**Searching films with (100) faces that contain silicon for a chosen work function**

Which of 9 films with (100) faces that contain silicon has a work function of 4.63 eV, within 0.08 eV? The work function is calculated for one candidate at a time with LDA in VASP 6.6.1. The following table gives the mean nearest-neighbour distance of the candidates, taken from earlier calculations.

\begin{tabular}{lrrr}
\hline
candidate & crystal structure & film & mean nearest-neighbour distance (Å) \\
\hline
SiPbO4(100) & Pmn2\_1 & 4.5 Å & 1.819 \\
Hf2Si(100) & I4/mcm & 12.9 Å & 2.668 \\
SrSi(100) & Cmcm & 9.4 Å & 2.782 \\
Ce2SiGe(100) & Pmn2\_1 & 3.9 Å & 2.682 \\
PdPtSi2(100) & Pmn2\_1 & 7.1 Å & 2.365 \\
NiSi(100) & – & 10 Å, Si at the surface & 2.247 \\
Co3Ni2Si10(100) & C2/m & 10.8 Å & 2.258 \\
Ti2Ni2SiGe(100) & Pmn2\_1 & 7.3 Å & 2.340 \\
WMoSi4(100) & C2/m & 3.9 Å & 2.480 \\
\hline
\end{tabular}

To decide which candidate to try, we use what is known about films with (100) faces that contain silicon. Earlier results show that those with a larger mean nearest-neighbour distance mostly have a smaller work function.

Candidate 1 is Co3Ni2Si10(100), with a calculated work function of 5.15 eV. The value exceeds the target, so a crystal with a larger mean nearest-neighbour distance comes next. For PdPtSi2(100), with 2.365 Å, the result is 5.03 eV. Linear estimate from the last two results: mean nearest-neighbour distance about 2.722 Å. The nearest remaining candidate, Ce2SiGe(100) at 2.682 Å, gives 3.02 eV. From the last two results, a straight line points to a mean nearest-neighbour distance near 2.428 Å. WMoSi4(100) is nearest among those left, with 2.480 Å, and gives 4.60 eV. This result is within the tolerance, so this is the crystal being sought.